### Which of the crystals of three elements has the wanted formation energy

A formation energy of −1.3443 eV/atom, to within 0.0800 eV/atom, is wanted from among 11 crystals of three elements. The formation energy is worked out in GPAW 26.7.0 with PBEsol, one crystal at a time. Each candidate has a known mean nearest-neighbour distance from earlier calculations. They are as follows.

```
candidate  structure  mean nearest-neighbour distance (Å)
ZnSn2F6         Immm                                2.128
MgZn3O4         P3m1                                1.971
Cu4AgPt           Pm                                2.551
LaNi2Si2      I4/mmm                                2.490
MgZn2O3           Cm                                1.968
NaYSe2          R-3m                                2.883
Sn4SeS7          R3m                                2.580
Cd3HgS4        P-4m2                                2.523
TaNb5N6          P-6                                2.072
YTaMo4         F-43m                                2.813
MnFe2Co         Imma                                2.427
```

Earlier results suggest a rule for crystals of three elements. Those with a larger mean nearest-neighbour distance mostly show a higher formation energy, and the next candidate is picked accordingly.

1. Starting with YTaMo4, the result is 0.0868 eV/atom.
2. Since the value is too high, MnFe2Co is chosen for its smaller mean nearest-neighbour distance of 2.427 Å. Its result is 0.0465 eV/atom.
3. Above the target, so the search moves to a smaller mean nearest-neighbour distance. MgZn2O3, with 1.968 Å, gives −1.8631 eV/atom.
4. On a linear estimate the target needs a mean nearest-neighbour distance of about 2.093 Å. Among the remaining candidates, TaNb5N6 is closest at 2.072 Å. Its result is −1.3550 eV/atom.

This is the crystal in question, and the search ends.